We are given 8 crystals that contain indium and need one with a band gap of 2.2 eV, to within 0.1 eV. Candidates are calculated one by one using PBE+D3 in VASP. These values were computed on structures relaxed beforehand with PBEsol. Already available for each candidate is its mean atomic mass, as listed here.

<table>
<tr><th>candidate</th><th>structure</th><th>mean atomic mass (u)</th></tr>
<tr><td>AlIn4As3P2</td><td>I-4m2</td><td>77.30</td></tr>
<tr><td>Li3InSe2</td><td>Cmme</td><td>48.93</td></tr>
<tr><td>GaInAsP</td><td>Pmm2</td><td>72.61</td></tr>
<tr><td>AlGaIn2O6</td><td>R3</td><td>42.23</td></tr>
<tr><td>In3BAs4</td><td>R3m</td><td>81.87</td></tr>
<tr><td>Al2In2AsP3</td><td>Amm2</td><td>56.43</td></tr>
<tr><td>GaInSb2</td><td>P3m1</td><td>107.02</td></tr>
<tr><td>Ga4In4Bi4SbAs3</td><td>R3m</td><td>120.04</td></tr>
</table>

Earlier results for crystals that contain indium show that those with a higher mean atomic mass mostly have a smaller band gap. This guides the choice of the next candidate.

To start, we take In3BAs4, which gives 0.0 eV.

To bring the value up, the next candidate has a lower mean atomic mass: Li3InSe2 (48.93 u). It returns 0.0 eV.

As the value falls short of the target, the next candidate should have a lower mean atomic mass. This is AlGaIn2O6, at 42.23 u, which gives 2.2 eV.

This is the crystal we were looking for, so the search ends.